A strain normal to the plane of -0.7 %, within 0.1 %, was sought for LiNbO3 (R-3c) by varying the biaxial strain in the (0001) plane. All runs were performed with PBE in VASP 6.6.1. Calculations can be performed only at the following settings: -1, -0.5, +0.5 and +1 %.

A first run was made at +0.5 % and gave -0.4 %.

Because a crystal that is stretched in a plane usually gets thinner across it, a value that is too high indicates on which side the next setting should lie. Accordingly, +1 % was tried, with a result of -0.7 %. The target of -0.7 % was thus met within the tolerance, and no further runs were made.